I searched for the strain along [111] under uniaxial stress that gave Ga4Sb3P (P-43m) a maximum zone-centre phonon frequency without LO shift of 331.62 cm⁻¹ within 1.00 cm⁻¹, calculating each setting with PBEsol in the unnamed plane-wave code. Runs were possible at -4.5, -3, -1.5 and 0 % and at no other settings.

The starting point was -1.5 %, and the run there gave 316.61 cm⁻¹. Too low, and one point was not enough to know the direction. A second run at 0 % gave 307.20 cm⁻¹. Drawing a straight line through the last two results put the target at roughly -3.9 %, so I ran the closest available setting, -4.5 %. It gave 331.76 cm⁻¹. Since that was close enough to 331.62 cm⁻¹, no further runs were needed.